The question here is which of 13 films with (110) faces that contain sulfur has an ionisation energy of 5.960 eV, within 0.080 eV. We calculate the ionisation energy for one candidate at a time, using PBE in VASP.

From earlier calculations, the band gap of each candidate is already known. The values are listed below.

```
candidate         crystal structure                     film  band gap (eV)
SnS(110)                       Pnma                    5.7 Å          0.974
Pb6SeS5(110)                   P2/m                    3.7 Å          0.716
CdS(110)                zinc blende                   12.6 Å          1.482
HfReTe2S2(110)                 Imm2                   10.5 Å          0.181
Si7Se2S12(110)                    –  14 Å, Se at the surface          2.131
Pb5Se3S2(110)                  C2/m                   16.4 Å          0.941
CaSO4(110)                    F-43m                    6.0 Å          5.057
Pb3SeS2(110)                 I4/mmm                   12.2 Å          1.149
PbSnS2(110)                  Pmc2_1                   14.8 Å          1.249
GaCuS2(110)                   I-42d                    5.7 Å          1.072
InAgS2(110)                   I-42d                    8.4 Å          1.201
MgZnCd2S2O2(110)               Amm2                    7.0 Å          1.467
Pb2SeS(110)                  P4/mmm                    9.2 Å          0.763
```

For films with (110) faces that contain sulfur, earlier calculations show that the ionisation energy is mostly higher where the band gap is larger. We made use of this trend when choosing candidates.

The search begins with PbSnS2(110). Its ionisation energy is 4.773 eV. Too low, so we move to a larger band gap. The candidate Si7Se2S12(110) has 2.131 eV and gives 6.337 eV. A linear estimate from the last two results gives a band gap of about 1.918 eV. The closest remaining candidate is CdS(110), at 1.482 eV. It gives 6.002 eV. Since this crystal meets the target, we stop here.